Using SIESTA 5.4.2 with revPBE, we calculate the density of states near the Fermi level of 13 crystals that contain tin one at a time, until one reaches 0.862 states/eV per atom within 0.030 states/eV per atom. Before these calculations, the crystal structures were relaxed with PBE. For guidance, the known mean atomic mass of every candidate is listed here.

| candidate | structure | mean atomic mass (u) |
|---|---|---|
| Ni3Au2Sn2 | C2/m | 115.3 |
| VTlSnC | P3m1 | 96.5 |
| TiVSnC | P3m1 | 57.4 |
| HfCdAu2Sn2 | R3m | 153.7 |
| Mn2FeSnC | P4/mmm | 59.3 |
| FeCo2SnC | P4/mmm | 60.9 |
| CuAuSn8 | C222 | 121.0 |
| Cu3Rh3Sn2 | R-3m | 92.1 |
| VGaSnC | P3m1 | 62.8 |
| Ti3Sn | Cu3Au type | 65.6 |
| CdAgIrSn | P2_1 | 132.8 |
| MnRh2Sn | Heusler | 94.9 |
| Cr2FeSnC | P4/mmm | 58.1 |

For crystals that contain tin, earlier results mostly pair a higher mean atomic mass with a lower density of states near the Fermi level. Candidates are picked with this in mind. A first run on FeCo2SnC yields 0.658 states/eV per atom. With the result too low, we turn to Cr2FeSnC, which has a lower mean atomic mass (58.1 u). Result: 0.819 states/eV per atom. The value lies below the target. Next is TiVSnC, whose mean atomic mass of 57.4 u is lower, and it gives 0.881 states/eV per atom. That matches the target of 0.862 states/eV per atom, and the search among crystals stops here.